We ask at which biaxial strain in the (0001) plane the volume per atom of Li4CuAuSb2 (R3m) reaches 17.8 Å³, within 0.1 Å³, and answer with PET-OMat-S calculations in UPET. We treat the settings as a discrete list: 0, +1, +2 and +3 %. A run at any value outside this list is not possible.

The first run, at 0 %, gives 17.0 Å³. So far the result is too low. We know that stretching a crystal usually gives it more volume. This points us to +2 %, and the run there gives 17.5 Å³. A linear estimate from the last two runs points to about +3.2 %. We run at +3 %, the closest setting we have, and get 17.8 Å³. The result matches 17.8 Å³ within the tolerance, which ends the search.